# Which of the crystals that contain carbon meets a set band gap

The target was a band gap of 3.7 eV, within 0.1 eV, among 10 crystals that contain carbon. Calculations used HSEsol in VASP 6.6.1, one candidate at a time. All structures were taken from prior relaxations with r2SCAN+rVV10. The mean atomic mass of each candidate was already known and is listed below.

```
candidate  structure  mean atomic mass (u)
Te2C       CdI2 type                  89.1
MgC2          rutile                  16.1
GeC         P6_3/mmc                  42.3
Te2C            Pbcn                  89.1
SnC         P6_3/mmc                  65.4
Te2C            Pa-3                  89.1
GeSiC2           R3m                  31.2
Se2C          rutile                  56.7
Te2C            Cmce                  89.1
SiC         P6_3/mmc                  20.0
```

The search drew on earlier results for crystals that contain carbon, in which a higher mean atomic mass mostly coincided with a smaller band gap.

The first calculation, for SnC, returned 0.5 eV. Since the value fell short of the target, MgC2 was chosen for its lower mean atomic mass of 16.1 u. Its result was 3.6 eV. This crystal met the target, so the search stopped here.